Calculations with PBEsol in GPAW tell us at which thickness of a film with (100) faces the density of states near the Fermi level of NbGa3 (I4/mmm) equals 0.731 states/eV per atom within 0.020 states/eV per atom. Only the settings 3.8, 5.7, 7.5 and 9.4 Å are available for a run, and the search stays within them.

Starting at 7.5 Å, we find 0.537 states/eV per atom. This is too low, and a single run does not show which way to go. A second run at 9.4 Å gives 0.470 states/eV per atom. Since the value moves away from the target, the search continues on the other side at 5.7 Å and finds 0.721 states/eV per atom. The result falls within the tolerance, which completes the search.